The question considered is which pressure brings the lattice parameter a of RuO2 (rutile) to 4.4582 Å, with a tolerance of 0.0020 Å. It is answered by PET-OMAD-S calculations in UPET. Calculations are available only at the following settings: 0, 1.5, 3 and 6 GPa.

The search begins at 0 GPa, where the result is 4.4625 Å.

As pressure usually shortens the lattice parameters, and the value obtained so far was too high, the search continued with 1.5 GPa. The result was 4.4519 Å.

For this entry no available setting is accepted. The target, 4.4582 Å, falls between the results at 0 GPa and 1.5 GPa, two neighbouring settings, and neither is within the tolerance. The closest value, 4.4625 Å, comes from 0 GPa. On a straight line between the two results the target corresponds to about 0.6 GPa.